## A search over the pressure for a target mean nearest-neighbour distance in CoNiPt2Si2 (R3m)

For CoNiPt2Si2 (R3m), the task is to find the pressure at which the mean nearest-neighbour distance comes to 2.2285 Å, give or take 0.0030 Å. The runs were done with rev-vdW-DF2 in CP2K. One thing to be aware of is that the setting cannot be varied freely. Runs are possible at 0, 5, 10 and 20 GPa and at no other values.

At 0 GPa, the starting point, the result is 2.2998 Å. The current result is too high, and pressure usually brings the atoms closer together. Putting those two together, the next setting to try was 10 GPa. It gave 2.2620 Å. The last two points, joined by a straight line, hit the target at about 18.9 GPa. The nearest setting to that is 20 GPa, which comes out at 2.2305 Å. This result is within the tolerance, which ends the search.